At which pressure does the minimum direct gap of Al2In2BN5 (R3m) come to 0.38 eV, within a tolerance of 0.01 eV? To answer this, a series of PBE calculations was run in VASP. Calculations are available only at 0, 3, 6 and 12 GPa, so the answer can be given only in terms of these settings.

The first run, at 0 GPa, gives 0.36 eV. With the first run at one end of the range producing a value that was too low, only settings lying on one side were left to examine. Of these, 6 GPa came next, and the result was 0.41 eV. From a straight line through the last two results, the target should be reached at about 2.4 GPa, and the run at the nearest available setting, 3 GPa, yields 0.38 eV. With this value inside the tolerance, the search is complete, having taken three runs in total.